Calculations with HSE06@PBE in GPAW are used to determine the strain along [001] under uniaxial stress at which the minimum direct gap of Bi2SeO2 (I4/mmm) comes to 2.098 eV, within a tolerance of 0.010 eV. The structures used here were not relaxed with the same method but had been relaxed beforehand with PBEsol. Runs can be made at -4.5, -3, -1.5 and 0 %, but not at values in between or beyond these.

The search opens with a run at 0 %, and the result is 2.236 eV.

An extreme setting was used for the first run, and the value it produced is too high. This leaves settings on one side only, and the natural next step is -3 %. That run gives 2.092 eV.

Since this is within the tolerance, no further runs are needed, and the search ends after two runs.